This section determines the share of Ta replaced by Ti for which the lattice parameter a of Ta3Si4Ge2 (C222) is 4.816 Å within 0.003 Å. All runs use PBE in GPAW 26.7.0. Runs are available at 0, 33.3, 66.7 and 100 % and at no intermediate or further settings.

The first calculation is done at 33.3 % and gives 4.828 Å. Because the value is too high and one point does not give the direction, the next run is at 66.7 %. The result is 4.815 Å.

This meets the target within the tolerance. The search stops here, with two runs made in total. An interpolation between the runs gives about 64.1 % for exactly 4.816 Å.